We are given 15 crystals of space group R3 and wish to find one whose Debye temperature lies within 20.0 K of 227.0 K. The Debye temperature is computed for a single candidate at a time, with MACE-MPA-0 in MACE.

The following table lists the mean nearest-neighbour distance of the candidates, as found in earlier calculations.

```
candidate,mean nearest-neighbour distance (Å)
ScCuSn2O6,2.0578
Ga2InSb3,2.7101
HfCd2SnO6,2.1062
Mn3FeGe4,2.3981
GaCuSn2O6,2.0310
FeCo3Si4,2.2963
Hf2ZnCdO6,2.0761
YAlGaInO6,1.9860
Mg2SiGeO6,1.8667
Al3InS6,2.4125
MgSc2HfO6,2.0610
LaSc2TiO6,2.0940
Mg2Zn2Ge3SnO12,1.9497
CaMgSn2O6,2.0971
La5AlO9,2.1727
```

In earlier results for crystals of space group R3, those with a larger mean nearest-neighbour distance have mostly had a lower Debye temperature, so we choose candidates with this in mind.

We begin with Mn3FeGe4, and its Debye temperature is found to be 416.6 K. That is too high, so we turn to a crystal with a larger mean nearest-neighbour distance: Ga2InSb3, whose mean nearest-neighbour distance is 2.7101 Å. It gives 218.2 K. With this result we have found the crystal sought, and the search ends.